We look for a crystal with a defect formation energy of 1.372 eV within 0.070 eV among 10 tellurium vacancies in crystals that contain tellurium. Each candidate gets its own r2SCAN+D3(BJ) calculation in the unnamed plane-wave code. We start from the maximum shift of a host atom of the candidates, which earlier calculations provide and the following table shows.

```
candidate   crystal structure                                       defect  max. shift of a host atom (Å)
CuTe                     Pmmn                 Te vacancy, cell of 31 atoms                           0.74
MoTe2                  P2_1/m   Te vacancy (site 1 of 4), cell of 23 atoms                           0.27
BiSb5Te9                   Cm   Te vacancy (site 6 of 9), cell of 29 atoms                           0.86
Zr3Te2                 I4/mmm                 Te vacancy, cell of 24 atoms                           0.08
Hf5Te3Se7                P3m1   Te vacancy (site 1 of 3), cell of 44 atoms                           0.29
La4InTe3               I4/mmm   Te vacancy (site 1 of 2), cell of 31 atoms                           0.05
Zr2HfNbTe8               C2/m   Te vacancy (site 2 of 4), cell of 23 atoms                           0.56
Bi3SbTe6                   Pm   Te vacancy (site 2 of 6), cell of 29 atoms                           0.53
TiMoTe2Se2               P3m1  Te vacancy (next to 3 Ti), cell of 23 atoms                           1.00
Mo4Te3S5                 P3m1   Te vacancy (site 1 of 3), cell of 35 atoms                           0.04
```

Among tellurium vacancies in crystals that contain tellurium, a larger maximum shift of a host atom mostly goes with a lower defect formation energy, according to earlier results. This guides our choice of candidates.

A first calculation for the Te vacancy in MoTe2 yields 2.615 eV. The value lies above the target, so the next candidate has a larger maximum shift of a host atom: the Te vacancy in CuTe at 0.74 Å, giving 1.409 eV. That matches the target 1.372 eV within the tolerance, and the search stops at this crystal after two runs.